We look for the strain along [001] under uniaxial stress that gives YGaN2 (P-4m2) a transverse strain of 0.564 %, to within 0.060 %, using PBE in VASP 6.6.1. The only settings we can calculate are -1.5, -0.75, +0.75 and +1.5 %.

Starting point -0.75 %. Result: 0.300 %.

So far the value is too low, and a crystal that is stretched in one direction usually shrinks across it. This points to -1.5 % as the next setting. It gives 0.605 %.

The value is close enough to 0.564 %, so the search closes after two runs.